### Finding the thickness of a film with (110) faces that gives GaAs (zinc blende) a chosen electron affinity

For GaAs (zinc blende), the thickness of a film with (110) faces is to be found at which the electron affinity comes to 3.98 eV ± 0.02 eV. Each setting is calculated with r2SCAN+D3(BJ)+SOC in the unnamed code. Structural relaxation was not part of these runs. It had been done before, with PBE. Within this protocol, a run can be made at each of 4.1, 8.1, 12.2 and 16.3 Å, and at no setting outside this list.

We begin at 4.1 Å, which yields 3.70 eV. At the outer end of the range, the first run fell short of the target. This leaves one direction open, and the protocol continues with 8.1 Å. The value obtained there is 3.88 eV. The value moved toward the target but did not reach it. Going further, to 12.2 Å, gives 3.98 eV. The result lies close enough to the target of 3.98 eV, and the search stops after three runs.